To locate the share of Y replaced by Al that brings the mean nearest-neighbour distance of YF3 (ReO3 type) to 1.988 Å (tolerance 0.020 Å), we carried out a series of PBEsol calculations with VASP 6.6.1. Calculations are available only at the following settings: 0, 25, 50, 75 and 100 %.

We began at 100 %, which yields 1.804 Å. A value below the target at the limiting setting restricted the search to the settings on the opposite side. Accordingly, 50 % was chosen for the second run, and it gave 1.884 Å. The value approached the target but did not reach it. A run further along, at 0 %, gives 2.165 Å. From a linear estimate based on the last two runs, the target should be reached near 31 %. The run at 25 %, the nearest available setting, gives 1.997 Å. At 25 %, the result of 1.997 Å lies within the tolerance, and the search ends after four runs.